We look for the biaxial strain in the (0001) plane that gives GeSnSe3S (P3m1) a density of 5.55 g/cm³, within 0.01 g/cm³. Each run is an r2SCAN+D3(BJ) calculation in GPAW 26.7.0. Runs were possible at a fixed set of settings only. These were -2.4, -1.6, -0.8 and 0 %.

At 0 %, the calculation gives 5.38 g/cm³. The search tries −1.6 % next and gets 5.49 g/cm³. The reason for this choice is simple. The value was too low, and stretching a crystal usually lowers its density. Fitting a straight line to the last two runs gives about −2.47 %. So the next run is at −2.4 %. It gives 5.56 g/cm³. That meets the target of 5.55 g/cm³, so the search is over.